Of 8 crystals of space group I-4 that contain oxygen, the one whose refractive index equals 2.246 to within 0.030 is to be identified. Calculations are done singly, with r2SCAN using the unnamed code. The candidates and their band gap, as obtained in earlier calculations, are as follows.

\begin{tabular}{lr}
\hline
candidate & band gap (eV) \\
\hline
BPO4 & 8.26 \\
GaPO4 & 5.57 \\
YV2GaO8 & 2.26 \\
YV2AlO8 & 2.44 \\
AlPO4 & 6.50 \\
LiGeBO4 & 5.51 \\
BeTeO4 & 3.51 \\
SnSiO4 & 3.97 \\
\hline
\end{tabular}

Among crystals of space group I-4 that contain oxygen, a larger band gap has in earlier results mostly gone with a lower refractive index, and the selection is made accordingly. The search began with GaPO4. Its refractive index came out as 1.537. As the value is too low, the search moved to a smaller band gap, choosing YV2GaO8 (2.26 eV). The calculation gave 2.314. A linear estimate from the last two results placed the target at a band gap of about 2.55 eV. The nearest candidate left was YV2AlO8 (2.44 eV), which gave 2.250. This identifies the crystal in question, and no further candidates were examined.